# A target in-plane Young's modulus among sheets that contain scandium

Using PET-OMAD-S in UPET 0.3.1, we work through 8 sheets that contain scandium, one at a time, in search of an in-plane Young's modulus of 76 N/m within 2 N/m.

The table below collects the mean nearest-neighbour distance of every candidate from earlier calculations.

```
candidate	mean nearest-neighbour distance (Å)
ScSbTe2Se	2.873
ScSnSbSe4	2.782
Sc2GeTe2Se2	2.709
Sc2GeS4	2.484
Sc2Ge2S5	2.573
Sc2Te2Se	2.807
Sc2GeTe4	2.825
Sc2TeSe2	2.715
```

Earlier results for sheets that contain scandium show that those with a larger mean nearest-neighbour distance mostly have a lower in-plane Young's modulus. This guides the choice of candidates.

The search starts at Sc2GeTe2Se2, whose in-plane Young's modulus is 94 N/m. The value exceeds the target, so we move to Sc2Te2Se, whose mean nearest-neighbour distance of 2.807 Å is larger. It gives 70 N/m. A straight line through the last two results crosses the target at a mean nearest-neighbour distance near 2.782 Å. We therefore calculate ScSnSbSe4, whose mean nearest-neighbour distance of 2.782 Å is closest, and get 71 N/m. Since the result is too low, the next candidate has a smaller mean nearest-neighbour distance. We choose Sc2TeSe2 (2.715 Å) and obtain 76 N/m. The result matches the target within the tolerance, which identifies this crystal as the one sought.